Searching crystals of space group Fmm2 for a target maximum zone-centre phonon frequency without LO shift

Which of these 10 crystals of space group Fmm2 has a maximum zone-centre phonon frequency without LO shift of 234.2 cm⁻¹, within 20.0 cm⁻¹? We calculate the maximum zone-centre phonon frequency without LO shift one candidate at a time with PET-OMat-S in UPET.

The mean atomic mass is already known for every candidate and is listed below.

| candidate | mean atomic mass (u) |
|---|---|
| Ga2Tl2Te3Se | 126 |
| Al3Cu2Ir | 67 |
| HfW5Si9 | 90 |
| Cu2SiP2Cl2 | 41 |
| Fe3PtB2 | 64 |
| Cs2Cu2IBr5 | 92 |
| Nb2Si2Ge3C | 59 |
| Si2SnC | 47 |
| NiCuRh | 75 |
| Cs2Ag2IBr5 | 101 |

Previous calculations on crystals of space group Fmm2 show a pattern: where the mean atomic mass is higher, the maximum zone-centre phonon frequency without LO shift is mostly lower. This steers our choice. Our first calculation, for Cu2SiP2Cl2, gives 550.5 cm⁻¹. The result is above the target, so the next pick has a higher mean atomic mass. That is HfW5Si9, with 90 u, and it gives 403.3 cm⁻¹. To bring the value down to the target, we chose a crystal with a higher mean atomic mass, namely Ga2Tl2Te3Se at 126 u. The result is 233.2 cm⁻¹. This is the one we were looking for, found after three runs.